The task is to find which of 10 crystals of space group R-3m comes to a volume per atom of 13.21 Å³, allowing 0.60 Å³. The candidates are calculated with PBEsol in VASP 6.6.1, one at a time.

The table below lists the known mean atomic mass for each of the candidates.

\begin{tabular}{lr}
\hline
candidate & mean atomic mass (u) \\
\hline
RbKI2O8 & 42.2 \\
MgZn4O5 & 36.6 \\
Lu & 175.0 \\
CaSnS2 & 55.7 \\
TiNbAl3Co3 & 49.8 \\
ScAuTe2 & 124.3 \\
Ge4SnSe3S2 & 71.0 \\
LiMg & 15.6 \\
Li4InAgSn2 & 61.0 \\
TiVSi2 & 38.7 \\
\hline
\end{tabular}

Earlier results for crystals of space group R-3m show that those with a higher mean atomic mass mostly also have a larger volume per atom. This was used to guide the choice of candidates.

The first candidate is Li4InAgSn2, and its volume per atom comes out as 17.68 Å³. The value is too high. The next choice is therefore MgZn4O5, which has a lower mean atomic mass of 36.6 u, and its result is 9.67 Å³. A linear estimate points to a mean atomic mass of about 47.4 u. Among the remaining crystals, TiNbAl3Co3 is closest (49.8 u). For it, 13.16 Å³ is found. With this value inside the tolerance, this crystal is the one that was looked for.